The task is to find, among 11 crystals that contain hafnium, a crystal with a longitudinal speed of sound of 4.661 km/s within 0.080 km/s. We use MACE-MPA-0 in MACE and treat the candidates one by one.

For each candidate, the volume per atom is already known from previous calculations. The table collects these values.

```
candidate          structure  volume per atom (Å³)
Hf6NbVN8                P2/m                  11.3
La4Hf3O12                R-3                  13.8
ScHfSi              P6_3/mmc                  18.5
Hf2TiTaO8                 P2                  13.4
HfTi2NbN4             P4/mmm                  10.6
HfNb3N4                Pm-3m                  11.2
Zr2HfVN4                Cmmm                  11.4
HfTiNb2Si4               R3m                  17.1
BaHfS3      cubic perovskite                  24.9
MgHfFe2Re2                Pm                  15.5
HfMnSi                  Cmcm                  15.1
```

The choice of the next candidate follows a trend seen in earlier results for crystals that contain hafnium: a larger volume per atom mostly comes with a lower longitudinal speed of sound.

For Zr2HfVN4, our first candidate, the calculation yields 6.690 km/s. This result is too high, so we turn to a crystal with a larger volume per atom: ScHfSi, whose volume per atom is 18.5 Å³. It gives 4.883 km/s. Too high a value calls for a larger volume per atom. With 24.9 Å³, BaHfS3 fits, and its calculation yields 4.657 km/s. This is the crystal the search looks for, and the search ends after three runs.